This section records a search among 9 crystals that contain zinc for one with a formation energy of −2.5706 eV/atom, within 0.1000 eV/atom. Each candidate was calculated in turn with PBEsol in VASP 6.6.1.

The table below lists the mean nearest-neighbour distance of each candidate, taken from earlier calculations.

```
candidate            mean nearest-neighbour distance (Å)
MgZnAu6 (P4/mmm)                                    2.84
La2ZnSnO6 (R-3)                                     2.12
Mg3Zn3Cd2Te8 (Cmm2)                                 2.71
Zn2SiGeAs4 (I-4)                                    2.40
Zn2AlCu5 (I4/mmm)                                   2.55
ScZn2Al3O8 (R-3m)                                   1.94
Na4ZnAsP (R3m)                                      2.63
ZnAl5O8 (F-43m)                                     1.91
MgZnAu2Pt8 (Cm)                                     2.74
```

For crystals that contain zinc, earlier results indicate that a larger mean nearest-neighbour distance mostly goes with a higher formation energy, and I chose the candidates with this in mind.

The first candidate is MgZnAu6, and its formation energy comes out as −0.2704 eV/atom.

That is too high, so I turned next to a crystal with a smaller mean nearest-neighbour distance: La2ZnSnO6, whose mean nearest-neighbour distance is 2.12 Å. It gives −2.6010 eV/atom.

The candidate La2ZnSnO6 gives −2.6010 eV/atom and meets the target of −2.5706 eV/atom, after two runs.